I look for the pressure that gives CaZn2Sb2 (P-3m1) a density of 5.612 g/cm³, within 0.008 g/cm³. Method: PBEsol, run in the unnamed plane-wave code. Only 0, 0.5, 1 and 1.5 GPa can be computed, so I stay with those.

The first run, at 1 GPa, gives 5.669 g/cm³. So far the result is too high. I know that pressure raises the density. That points to 0.5 GPa, and there I got 5.617 g/cm³. This result is within the tolerance, so no further runs are needed.